Which of 14 crystals that contain sulfur has a minimum direct gap of 0.6 eV within 0.1 eV? To answer this, the minimum direct gap was calculated candidate by candidate using WC in Quantum ESPRESSO 7.5. Atomic positions and cell parameters were taken from earlier relaxations with PBEsol. For all candidates, the mean atomic mass is already known and is given in the following table.

```
candidate  structure  mean atomic mass (u)
Pb2SeS          R-3m                 131.4
CdS           P6_3mc                  72.2
LaCuSO        P4/nmm                  62.6
CdPb2SeS2      P-3m1                 111.7
Li2InBiS4       C2/m                  58.2
Ge2SnSe2S       P3m1                  75.7
Zn3CdSeS3        R3m                  60.5
KBiS2           R-3m                  78.0
RbYS2           R-3m                  59.6
Cd2HgSeS2      I-4m2                  94.8
AgBiS2          R-3m                  95.2
HgPb4SeS4         Cm                 123.7
AlCuS2         I-42d                  38.7
NaTaSO2       P4/mmm                  53.6
```

For crystals that contain sulfur, earlier results indicate that the minimum direct gap tends to be smaller when the mean atomic mass is higher. This was used to select the next candidate.

Starting with NaTaSO2, the minimum direct gap comes out as 1.4 eV.

The result is too high. The next candidate, KBiS2, has a higher mean atomic mass (78.0 u) and gives 1.7 eV.

KBiS2 moved the result away from the target. The mean atomic mass thus does not fully govern the outcome, and the search was continued. To lower the result, a candidate with a higher mean atomic mass was selected: CdPb2SeS2, with 111.7 u. It gives 0.7 eV.

With this result within the tolerance, the search is complete. It required three runs.